We now ask which of 11 crystals of space group R3m that contain nitrogen has a transverse speed of sound of 5.076 km/s, within 0.100 km/s. The transverse speed of sound is calculated with MACE-MPA-0 in MACE, one candidate at a time. For every candidate the mean atomic mass is known in advance, as listed below.

| candidate | mean atomic mass (u) |
|---|---|
| Ga2In3AsN4 | 61 |
| TiAlCN | 25 |
| Zr4HfCN4 | 61 |
| Hf2NbCr2N5 | 62 |
| Ga8As4P3N | 60 |
| HfVCN | 64 |
| YSc2Al2N5 | 30 |
| Y2Sc2AlN5 | 36 |
| Al3InSb3N | 72 |
| In5P4N | 71 |
| AlIn3Sb3N | 94 |

In earlier results for crystals of space group R3m that contain nitrogen, crystals whose mean atomic mass is higher mostly have a transverse speed of sound that is lower. This gives us a reasonable order in which to try the candidates. For Ga2In3AsN4, the first crystal we calculate, the transverse speed of sound is 2.584 km/s. We are below the target, and a crystal with a lower mean atomic mass comes next: TiAlCN, at 25 u. Its result is 5.075 km/s. Since this falls within the tolerance, this crystal is the answer, found after two runs.